To see at which share of Si replaced by Ge LiGaSi (half-Heusler) attains a lattice parameter a of 5.937 Å, within 0.007 Å, we run a sequence of calculations with PET-OMat-S in UPET 0.3.1. We should keep in mind that runs can only be made at the following settings: 0, 25, 50, 75 and 100 %.

The first calculation is done at 25 %. It gives 5.906 Å. We are too low, but one run does not show which direction raises the value. A second run at 75 % gives 5.970 Å. The straight line through the two most recent results crosses the target close to 49 %. So we run at 50 %, the nearest setting, and get 5.936 Å. This result is within the tolerance, so the search is finished.